## The minimum direct gap of WMo3Se2S6 (P-6m2) as a function of strain along [11-20] under uniaxial stress

Calculations with PBE+D3(BJ), run in VASP, are used to locate the strain along [11-20] under uniaxial stress at which the minimum direct gap of WMo3Se2S6 (P-6m2) comes to 0.789 eV, with a tolerance of 0.006 eV. Calculations are available at 0, +0.75, +1.5 and +2.25 % and at no other settings.

The search opens with a run at 0 %, which gives 0.873 eV.

The first run was placed at one end of the range of settings, and its result came out too high. Only settings on one side are left to try, so the search moves to +1.5 %, which gives 0.790 eV.

This lies within the tolerance of the target, and the search ends after two runs.